In this exercise I search 13 point defects in crystals that contain titanium for a change in volume per atom of 1.21 %, within 0.20 %, calculating one candidate at a time with PBE+D3(BJ) in the unnamed code. Before starting, I list the distance to the site's neighbours of the candidates, which earlier calculations have already provided.

| candidate | crystal structure | defect | mean distance to neighbours (Å) |
|---|---|---|---|
| HfTiCl8 | P2 | Se-doped, cell of 30 atoms | 2.657 |
| Zr2TiSnN4Cl4 | Fmm2 | Hf-doped, cell of 36 atoms | 2.126 |
| LiTi3S6 | P-3m1 | Pb-doped, cell of 30 atoms | 2.676 |
| TiReMo2S8 | Pmm2 | Se-doped, cell of 24 atoms | 2.527 |
| Ti3SeS5 | P3m1 | Br-doped, cell of 36 atoms | 2.626 |
| TiCl3 | R-3 | 12.5% Cd | 2.610 |
| HfTiTe4 | P-3m1 | Bi-doped, cell of 24 atoms | 3.020 |
| TiPtS4 | P-3m1 | Ga-doped, cell of 24 atoms | 2.462 |
| Ti3Te2Se4 | P-3m1 | Sb-doped, cell of 36 atoms | 2.808 |
| TiSn3Se4S4 | P3m1 | Zr-doped, cell of 48 atoms | 2.642 |
| Ti2SnS6 | P-3m1 | 16.7% Bi | 3.041 |
| TiSnSeS3 | P3m1 | N-doped, +1.6% biaxial strain in the (0001) plane, cell of 24 atoms | 2.167 |
| Ti2BrN2Cl | Pmm2 | Te-doped, cell of 24 atoms | 2.776 |

For point defects in crystals that contain titanium, a larger distance to the site's neighbours has mostly gone with a larger change in volume per atom in earlier results, and this guides my choice.

Starting with Te-doped Ti2BrN2Cl, I find 1.68 %.

The result is above the target. I therefore choose Pb-doped LiTi3S6, with a smaller distance to the site's neighbours of 2.676 Å, and get 3.79 %.

This does not follow the rule of thumb: the result for Pb-doped LiTi3S6 is further from the target. So distance to the site's neighbours is not everything, and the search goes on. I need a lower value, so I go to a crystal with a smaller distance to the site's neighbours. For Ga-doped TiPtS4, with 2.462 Å, I get −0.96 %.

A straight line through the last two results puts the target at a distance to the site's neighbours of about 2.560 Å. Of the candidates left, Se-doped TiReMo2S8 comes nearest (2.527 Å), and it gives 1.25 %.

With this result I have found the crystal I was looking for.